The task is to locate the pressure for which the lattice thermal conductivity at 300 K of CdCl2 (R-3m) equals 3.48 W/(m K), with a tolerance of 0.09 W/(m K). All runs use PET-MAD-S 1.6+D3(BJ) in UPET 0.3.1. Because the runs were restricted to 0, 1.5, 3 and 6 GPa, intermediate settings are not considered here.

The first run, at 0 GPa, gives 2.64 W/(m K).

Because the opening run at the extreme end of the range already produced a value below the target, the search could move in one direction only. At 3 GPa the result was 3.74 W/(m K).

With the target enclosed by the values at 0 GPa and 3 GPa, a run at the intermediate setting 1.5 GPa follows. The result is 3.28 W/(m K).

The target 3.48 W/(m K) falls between the results for 1.5 GPa and 3 GPa, which are adjacent settings. Both miss the tolerance. Closest: 1.5 GPa, at 3.28 W/(m K). A straight line between the two results crosses the target near 2.2 GPa.

In order of execution, the runs are summarized in the table below.

| pressure (GPa) | lattice thermal conductivity at 300 K (W/(m K)) |
|---|---|
| 0 | 2.64 |
| 3 | 3.74 |
| 1.5 | 3.28 |